This search goes through 11 crystals that contain tin to find a volume per atom of 20.79 Å³, within 0.60 Å³. One candidate is calculated at a time, using PET-OMat-S in UPET. The candidates and their known mean atomic masses are as follows.

```json
[
  {"candidate": "GeSn", "structure": "I-4m2", "mean atomic mass (u)": 95.67},
  {"candidate": "BaSn2PbO6", "structure": "Amm2", "mean atomic mass (u)": 67.79},
  {"candidate": "Sn4Te2SeS", "structure": "P4/mmm", "mean atomic mass (u)": 105.13},
  {"candidate": "WSnO5", "structure": "I4mm", "mean atomic mass (u)": 54.65},
  {"candidate": "Si4GeSnN8", "structure": "Pm", "mean atomic mass (u)": 29.70},
  {"candidate": "GeSn6C", "structure": "Cm", "mean atomic mass (u)": 99.61},
  {"candidate": "Ge2Sn3Pb", "structure": "P3m1", "mean atomic mass (u)": 118.10},
  {"candidate": "Cu2SnS3", "structure": "Cc", "mean atomic mass (u)": 57.00},
  {"candidate": "BeSnSe2", "structure": "R-3m", "mean atomic mass (u)": 71.42},
  {"candidate": "Si5Sn3", "structure": "P-43m", "mean atomic mass (u)": 62.07},
  {"candidate": "HfSnS4", "structure": "I-4m2", "mean atomic mass (u)": 70.91}
]
```

In crystals that contain tin, as earlier results show, the volume per atom mostly rises with the mean atomic mass: a higher mean atomic mass goes with a larger volume per atom. This guides the search.

GeSn6C is calculated first. The result is 29.30 Å³.

Too high. The search moves to a lower mean atomic mass and takes BaSn2PbO6 (67.79 u). Its result is 14.52 Å³.

By a linear estimate from the last two results, the target lies near a mean atomic mass of 81.29 u. The closest candidate left is BeSnSe2 (71.42 u). It gives 20.73 Å³.

This is the crystal the search was aiming for.